A prescribed minimum direct gap for Ba2HfTiO6 (P4/mmm) and the biaxial strain in the (001) plane required to reach it

The following question is considered: at which biaxial strain in the (001) plane is a minimum direct gap of 2.02 eV obtained for Ba2HfTiO6 (P4/mmm), within 0.01 eV? It is answered by calculations with RPBE in SIESTA. Prior to these calculations, the structures had been relaxed with PBEsol. The settings open to calculation are restricted to 0, +1, +2 and +3 %.

The search is begun at 0 %, where 2.04 eV is obtained. The first run was made at the outermost setting available, and the value it gave lies above the target. Only settings on one side therefore remain, and the next run is made at +1 %, which gives 2.02 eV. The deviation from the target of 2.02 eV is within the tolerance, so the search stops here, after two runs in all.